Locating a crystal of specified density among crystals that contain scandium

Which of 13 crystals that contain scandium has a density of 6.166 g/cm³, within 0.100 g/cm³? The density is calculated for one candidate at a time with PET-OMAD-S in UPET. The mean atomic mass of each candidate is already known and is listed below.

```
candidate	structure	mean atomic mass (u)
Sc2AlNi3	P-3m1	48.83
Sc3AgIr2	P-3m1	104.53
YScB4N6	Cm	21.76
YSc3Ag4	Im-3m	81.91
Sc4Zn4Cd2PdPt	Cm	80.64
Sc6InN7	R-3m	34.47
Y2Sc3N5	Immm	38.27
YSc3Ga3N7	R3m	37.93
Sc3Ta2	P3m1	99.35
Y2Sc2AlN5	C2/m	36.47
ScAlGaInN4	P1	39.06
MgScB4	Pmmm	18.75
Y6ScAlN8	C2/m	44.84
```

Among crystals that contain scandium, a higher mean atomic mass has mostly gone with a higher density in earlier results, and the choice is guided by this.

ScAlGaInN4 is taken first. Its density is 5.098 g/cm³.

The result falls short of the target. The next candidate is therefore Sc2AlNi3, whose mean atomic mass is higher at 48.83 u, and it yields 5.779 g/cm³.

The value lies below the target, so Sc4Zn4Cd2PdPt, whose mean atomic mass of 80.64 u is higher, is calculated next, giving 7.736 g/cm³.

The mean atomic mass of the wanted crystal should lie between 48.83 u and 80.64 u, on the evidence of the results so far and the rule behind the search. No untried candidate is to be found there, so the search stopped after three runs. The nearest result was 5.779 g/cm³, for Sc2AlNi3.